This search looks for the shear strain between [1-100] and [11-20] giving Al4C3 (R-3m) a minimum direct gap of 8.02 eV, with a tolerance of 0.01 eV. Each run is an LC-ωPBE calculation in VASP. These runs used structures relaxed previously with HSE06. For reference, the available settings are 0, +1.2, +2.4 and +3.6 %, and no others.

We begin at 0 %, which gives 8.06 eV.

Value too high on the first run, at the limit of the range. With only one side left to try, +1.2 % is the obvious next step. It returns 8.02 eV. This meets the target of 8.02 eV to within the tolerance, and the search ends.